Goal: among 13 crystals of four elements, find one whose minimum direct gap is 0.678 eV within 0.090 eV. Method: rVV10 calculations in Quantum ESPRESSO, one candidate after another. All structures had first been relaxed with PBE+D3(BJ). The properties were then calculated with another method.

The mean atomic mass is known for all candidates and is given below.

```
candidate          mean atomic mass (u)
GaInSeS (P-6m2)                    73.9
HfTiAs2Br2 (Pm)                    89.3
BiSb3Te3Se3 (R3m)                 119.4
LaNbBr2N2 (Pmm2)                   69.9
ScBiTeSe2 (R3m)                   107.9
Al4TeSeS2 (P3m1)                   47.3
BiSbTeSe2 (R-3m)                  123.3
ScBiTe2S (R3m)                    108.2
ZrP2H2O6 (P-3m1)                   22.8
WMoTe2Se2 (Imm2)                  115.5
Zr3SnSe7S (P3m1)                   81.4
Ga4TeSeS2 (P3m1)                   68.7
AlGa2B3N6 (Amm2)                   23.6
```

Among crystals of four elements, a higher mean atomic mass mostly goes with a smaller minimum direct gap, as earlier results show. We use this to choose among the candidates. Starting with LaNbBr2N2, we obtain 0.843 eV. This is too high, so the next candidate should have a higher mean atomic mass. We take Zr3SnSe7S, whose mean atomic mass is 81.4 u. It gives 0.825 eV. To lower the result, we choose a higher mean atomic mass. The candidate HfTiAs2Br2 (89.3 u) gives 0.976 eV. HfTiAs2Br2 gives a result further from the target, although the rule of thumb suggested otherwise. Other factors besides the mean atomic mass play a role. The search continues. To lower the result, we choose a higher mean atomic mass. The candidate ScBiTeSe2 (107.9 u) gives 0.708 eV. No further crystals need to be checked, because this result is within the tolerance. This crystal is the one that was looked for.